Which of the crystals that contain arsenic has the wanted mean nearest-neighbour distance

The goal is to find, among 11 crystals that contain arsenic, a crystal whose mean nearest-neighbour distance is 2.4709 Å to within 0.0300 Å. The mean nearest-neighbour distance was computed with r2SCAN+D3(BJ) in the unnamed code, candidate by candidate. The table lists the mean atomic mass of each candidate, which was known beforehand:

| candidate | structure | mean atomic mass (u) |
|---|---|---|
| Ga2In2Sb3As | Cm | 101.16 |
| Mg3As2 | Pn-3m | 44.55 |
| AlB3As4 | Imm2 | 44.89 |
| Ga2In3As5 | R3m | 85.85 |
| AlGa2SbAs2 | P3m1 | 73.01 |
| AgHgAsS3 | Cc | 79.93 |
| AlAs | zinc blende | 50.95 |
| AsCl5 | P2_1/c | 42.03 |
| GaB5AsN5 | P1 | 22.39 |
| SbAs5Te7Se2 | P3m1 | 103.17 |
| Sb2As2Te3Se2S | C2/m | 96.62 |

For crystals that contain arsenic, earlier results suggest that those with a higher mean atomic mass mostly have a larger mean nearest-neighbour distance too. That helps narrow down which candidate to try.

The first calculation is for SbAs5Te7Se2. It gives 2.8365 Å. Too high. Moving to a lower mean atomic mass, the next candidate is AlGa2SbAs2 (73.01 u), which gives 2.4771 Å. It's within the tolerance, so this is the one. Total: two runs.